I want the volume per atom of Ba2ScTaO6 (Pmm2) to come to 14.75 Å³, within 0.02 Å³, and I search for the strain along [100] under uniaxial stress that achieves this with MACE-MPA-0 calculations in MACE 0.3.16. I can only run the calculations at -3, -1.5, 0, +1.5 and +3 %, so the answer must be picked from these settings.

Starting at −3 %, I obtain 14.36 Å³. The value so far is too low. Since stretching a crystal usually gives it more volume, I know which side to search on, and I try −1.5 % next. It gives 14.45 Å³.

According to a linear estimate from the last two runs, about +3.5 % should hit the target. The nearest available choice is +3 %. It yields 14.76 Å³. This meets the target of 14.75 Å³ within the tolerance, and the search stops.